### Finding the pressure at which NaCl (rock salt) reaches a target lattice parameter a

We sought the pressure at which the lattice parameter a of NaCl (rock salt) reaches 5.50 Å, within 0.01 Å, using PBE calculations in GPAW 26.7.0. Within this study, runs can be made at 0, 1, 2, 3 and 4 GPa and at no other setting.

A first calculation at 0 GPa results in 5.68 Å.

At this stage the result was too high. It is known that pressure usually shortens the lattice parameters, so 1 GPa was chosen next, giving 5.61 Å.

A straight line through the last two runs reaches the target at about 2.6 GPa. The nearest available setting, 3 GPa, gives 5.50 Å.

No further settings were tried, as this value falls within the tolerance. The search thus required three runs.